At which strain along [001] under uniaxial stress does the density of CaCdBr4 (P2/m) reach 4.243 g/cm³, within 0.005 g/cm³? Calculations with PBE+D3(BJ) in the unnamed code answer this. The available settings are limited to -3, -1.5, 0, +1.5 and +3 %.

The search starts at 0 %, which gives 4.294 g/cm³. So far the value was too high. The next setting, +3 %, lies on the side indicated by the fact that stretching a crystal usually lowers its density. Its result was 4.244 g/cm³. The target of 4.243 g/cm³ is met within the tolerance, and the search is complete.